### Finding the pressure that gives Pt (fcc) a chosen Drude plasma energy

For Pt (fcc), the aim is a Drude plasma energy of 8.89 eV, within 0.01 eV. The pressure is varied, and each setting is calculated with r2SCAN in the unnamed plane-wave code. No settings other than 0, 1.5, 3 and 6 GPa can be run.

At 0 GPa, the first calculation gives 8.85 eV. The first run used an extreme setting, and its value was too low. Only settings on one side therefore remain. The next run uses 3 GPa. It gives 8.95 eV. Drawing a straight line through the two latest points places the target near 1.2 GPa. The run is made at 1.5 GPa, the nearest available setting, and gives 8.90 eV. With this value the target is reached within the tolerance. The search is complete.